The question was at which biaxial strain in the (001) plane the volume per atom of SiGe3 (P2_1/m) came to 21.8 Å³, within 0.1 Å³. This was answered by LDA calculations in CP2K. We could run the calculations at -2, -1, 0, +1 and +2 %, and at no other settings.

A first calculation at 0 % gave 21.2 Å³. Since the value was too low and stretching a crystal usually gives it more volume, the setting was moved to +1 %. That run gave 21.5 Å³. From a straight line through the last two points, the target lay at about +2.0 %. At +2 %, the nearest available setting, the result was 21.8 Å³. This result was close enough to the target of 21.8 Å³, within the tolerance, and the search was finished.